Sought among 10 crystals that contain manganese: a density of 14.94 g/cm³, within 0.40 g/cm³. Candidates are calculated one at a time with PBEsol in GPAW.

Candidates and their known mean atomic mass:

```
candidate  structure  mean atomic mass (u)
LaMnGa2       P4/mmm                    83
MnWB4         P2_1/m                    47
MnGeO3           R3c                    35
MnCr2S4         C2/m                    41
MnFePt2         Pmmm                   125
MnAlPt2      Heusler                   118
MnGaPt2      Heusler                   129
Mn2GaB        Pmn2_1                    48
NbMnC          I-4m2                    53
MnWB8           P2/m                    33
```

Previous results for crystals that contain manganese mostly pair a higher mean atomic mass with a higher density, and candidates are chosen accordingly.

The first candidate, MnWB8, gives 6.87 g/cm³. Below the target, so a higher mean atomic mass is tried next. MnAlPt2, at 118 u, gives 13.61 g/cm³. Since the target is undershot, the next candidate is MnGaPt2, whose mean atomic mass is higher at 129 u, and it returns 14.74 g/cm³. Match found after three runs: this crystal meets 14.94 g/cm³ within tolerance.